Search among 9 crystals that contain tin for a density of states near the Fermi level of 2.7 states/eV per atom, within 0.1 states/eV per atom. Each density of states near the Fermi level is calculated separately, with PBE+D3 in GPAW 26.7.0. The atomic positions and cells were relaxed with PBEsol before this step.

For each candidate the mean atomic mass is available in advance:

| candidate | structure | mean atomic mass (u) |
|---|---|---|
| SnP3 | R-3m | 52.9 |
| Cd4Sn3Pb | I-42m | 126.6 |
| Cu2Ag3AuSn2 | Amm2 | 110.6 |
| In4Sn3Pb | I-42m | 127.8 |
| CdAuSn2 | P-3m1 | 136.7 |
| CeHgSn | P6_3mc | 153.1 |
| Ag3Sn | Pmmn | 110.6 |
| CeAuSn | P6_3mc | 151.9 |
| Cd2SnTeSe2 | P-3m1 | 104.8 |

Earlier results for crystals that contain tin show a trend. Those with a higher mean atomic mass mostly have a higher density of states near the Fermi level. This guides the choice.

1. First candidate: Cd2SnTeSe2, giving 0.1 states/eV per atom.
2. The last result is too low. So a crystal with a higher mean atomic mass is next: CeHgSn, with 153.1 u. It gives 2.7 states/eV per atom.

That is close enough to 2.7 states/eV per atom. This crystal is the answer.